**Which of the crystals of three elements has the mean nearest-neighbour distance we want**

Among 10 crystals of three elements, we want the one that reaches a mean nearest-neighbour distance of 2.5966 Å, within 0.0300 Å. We compute the mean nearest-neighbour distance with revTPSS in VASP, one crystal after another.

For each candidate, the mean atomic mass is already known. Here it is:

```
candidate  structure  mean atomic mass (u)
TiGe2O6         C2/c                    32
SrZn2N2        P-3m1                    49
In2CdS4       spinel                    67
MgHg3Te4       P-43m                   142
GaInSb2        P-4m2                   107
TaNbCo6        Fm-3m                    78
HfWSi           Ima2                   130
GaAlN2          P3m1                    31
Cu3SbS4        P-43m                    55
Si3Ge4C           Pm                    48
```

For crystals of three elements, earlier results tell us something useful: when the mean atomic mass is higher, the mean nearest-neighbour distance is mostly larger too. So we let the mean atomic mass steer the search.

We start with MgHg3Te4, and its mean nearest-neighbour distance comes out at 2.8250 Å.

That lands too high. We choose HfWSi, which has a lower mean atomic mass of 130 u, and get 2.5902 Å.

Here we find it: this is the crystal we are after.